Problem: find one of 12 crystals of space group I4_1/amd with a band gap of 1.83 eV, allowing 0.20 eV. Calculations use WC in SIESTA, one candidate at a time. From earlier calculations, the candidates have the following mean nearest-neighbour distance:

| candidate | mean nearest-neighbour distance (Å) |
|---|---|
| SiGeO4 | 1.69 |
| CaCrO4 | 1.77 |
| TiO2 | 1.93 |
| NbBO4 | 1.57 |
| Sn | 3.04 |
| SiO2 | 1.77 |
| LaVO4 | 1.84 |
| BaCu2O2 | 1.99 |
| SnSiO4 | 1.72 |
| TaO2 | 2.00 |
| LiIn2Ge2 | 2.86 |
| HfSiO4 | 1.71 |

Earlier results for crystals of space group I4_1/amd show that those with a larger mean nearest-neighbour distance mostly have a smaller band gap. This guides the choice of the next candidate. The first candidate is HfSiO4. Its band gap comes out as 5.26 eV. This result is too high. A crystal with a larger mean nearest-neighbour distance is tried next. That is LiIn2Ge2, with a mean nearest-neighbour distance of 2.86 Å. It gives 0.00 eV. This is too low, so a crystal with a smaller mean nearest-neighbour distance is tried next: TaO2, whose mean nearest-neighbour distance is 2.00 Å. It gives 0.00 eV. The result falls short of the target. We therefore choose SnSiO4, whose mean nearest-neighbour distance is smaller (1.72 Å), and obtain 1.76 eV. Since this agrees with the target 1.83 eV, the crystal sought has been found.